## Selecting a crystal from the crystals with the zinc-blende structure by its bulk modulus

We sought which of 12 crystals with the zinc-blende structure has a bulk modulus of 77 GPa, within 7 GPa, calculating the bulk modulus one candidate at a time with r2SCAN in the unnamed code.

The mean nearest-neighbour distance of each candidate is known from earlier calculations and is listed in the following table.

\begin{tabular}{lr}
\hline
candidate & mean nearest-neighbour distance (Å) \\
\hline
GaAs & 2.4538 \\
HgTe & 2.8465 \\
ZrC & 2.2033 \\
TiC & 2.0429 \\
CuSe & 2.3559 \\
CuTe & 2.5288 \\
InSb & 2.8387 \\
SiC & 1.8863 \\
CuO & 1.9327 \\
ZnO & 1.9713 \\
NbC & 2.0925 \\
CdO & 2.1962 \\
\hline
\end{tabular}

Among crystals with the zinc-blende structure, a larger mean nearest-neighbour distance has mostly gone with a lower bulk modulus in earlier results, and the choice of candidates is guided by this.

1. A first calculation for HgTe gives 40 GPa.
2. Being too low, this led us to a candidate with a smaller mean nearest-neighbour distance, namely InSb (2.8387 Å), for which the calculation gives 43 GPa.
3. As the result is too low, CuTe was taken next because of its smaller mean nearest-neighbour distance, 2.5288 Å, and it gives 62 GPa.
4. A linear estimate from the last two results places the target near a mean nearest-neighbour distance of 2.2841 Å. The closest remaining candidate is CuSe, with 2.3559 Å. It gives 78 GPa.

This crystal is therefore the one that was looked for, and the search ends after four runs.